At which biaxial strain in the (001) plane does the maximum zone-centre phonon frequency without LO shift of SiGe (zinc blende) reach 404.02 cm⁻¹, within 0.70 cm⁻¹? We answer this with calculations using PET-OMat-S in UPET. Runs are available at -2.4, -1.6, -0.8 and 0 % and at no other settings.

Starting at 0 %, the calculation returns 398.40 cm⁻¹. The value from the first run, made at the end of the range, is too low. The remaining settings all lie on one side, so -1.6 % comes next. It yields 408.67 cm⁻¹.

From a linear estimate through the last two runs we get about -0.88 %, so we run at the nearest available setting, -0.8 %. It gives 404.00 cm⁻¹. This is within the tolerance of the target, so the search ends here after three runs.